Setting the transverse speed of sound of BaSe (rock salt) by varying the share of Se replaced by Te

At which share of Se replaced by Te does the transverse speed of sound of BaSe (rock salt) reach 1.932 km/s, within 0.010 km/s? Calculations with PET-OMAD-S in UPET answer this. Runs can only be done at 0, 25, 50, 75 and 100 %. Nothing in between is available.

We start at 0 % and obtain 2.012 km/s.
With the first run at an extreme setting giving too high a value, there was only one way to go, and 50 % was run next, giving 1.873 km/s.
A straight line through the last two runs reaches the target at about 29 %. The nearest available setting is 25 %, which gives 1.933 km/s.
The target of 1.932 km/s is met within the tolerance, and the search finishes after three runs.